I now ask what pressure brings the lattice parameter c of ScGaCu2O4 (P-3m1) to 11.359 Å, allowing a tolerance of 0.005 Å. To find out, I carried out a series of r2SCAN calculations in the unnamed code. The available data are limited to the settings 0, 3, 6 and 12 GPa.

At 12 GPa, the starting point, the result is 11.319 Å. The search has so far produced a value that is too low. As pressure usually shortens the lattice parameters, the setting to try next is 3 GPa. Its result is 11.384 Å. On a linear estimate from the last two runs, the target lies at about 6.5 GPa. The next run was therefore at 6 GPa, which is as close as the settings allow, and it gives 11.360 Å. With this result inside the tolerance, no further runs are needed. The search took three runs.

The following table gathers the runs described above in the order in which they were made.

| pressure (GPa) | c (Å) |
|---|---|
| 12 | 11.319 |
| 3 | 11.384 |
| 6 | 11.360 |